Among 11 crystals of two elements, a crystal with a Fermi velocity of 2.448 ×10⁵ m/s, within 0.200 ×10⁵ m/s, is sought. Each candidate is calculated in turn with PBEsol+D3(BJ) using GPAW 26.7.0. The crystal structures had been relaxed beforehand with r2SCAN.

The candidates and their known mean atomic mass are as follows.

```json
[
  {"candidate": "AgSn", "structure": "CsCl type", "mean atomic mass (u)": 113.3},
  {"candidate": "InAg", "structure": "CsCl type", "mean atomic mass (u)": 111.3},
  {"candidate": "InAu", "structure": "P4/mmm", "mean atomic mass (u)": 155.9},
  {"candidate": "CuSe", "structure": "rock salt", "mean atomic mass (u)": 71.3},
  {"candidate": "LiO", "structure": "rock salt", "mean atomic mass (u)": 11.5},
  {"candidate": "GaP", "structure": "rock salt", "mean atomic mass (u)": 50.3},
  {"candidate": "InAg", "structure": "R-3m", "mean atomic mass (u)": 111.3},
  {"candidate": "AuSn", "structure": "CsCl type", "mean atomic mass (u)": 157.8},
  {"candidate": "AgSn", "structure": "R-3m", "mean atomic mass (u)": 113.3},
  {"candidate": "Cu2Ag", "structure": "P-3m1", "mean atomic mass (u)": 78.3},
  {"candidate": "AgSn", "structure": "NiAs type", "mean atomic mass (u)": 113.3}
]
```

In earlier results for crystals of two elements, the Fermi velocity is mostly higher when the mean atomic mass is higher. This relation is used to select the next candidate.

The first candidate is AgSn (R-3m), with a calculated Fermi velocity of 12.500 ×10⁵ m/s.

The result is too high. The next candidate, LiO, has a lower mean atomic mass (11.5 u) and gives 2.571 ×10⁵ m/s.

This lies inside the tolerance, which identifies this crystal as the one sought.